The question is at which strain along [001] under uniaxial stress the mean nearest-neighbour distance of GaIn4P5 (Imm2) reaches 2.4664 Å, within 0.0006 Å. Calculations with PBEsol in VASP 6.6.1 answer it. Runs are available only at -1.5, 0, +1.5 and +3 %.

The first run, at 0 %, gives 2.4695 Å. The last result was too high. The next setting was chosen on the side indicated by a known effect. That effect is that stretching a crystal usually moves its atoms apart. With -1.5 %, the value is 2.4662 Å. The search finished after two runs. The last result is within the tolerance.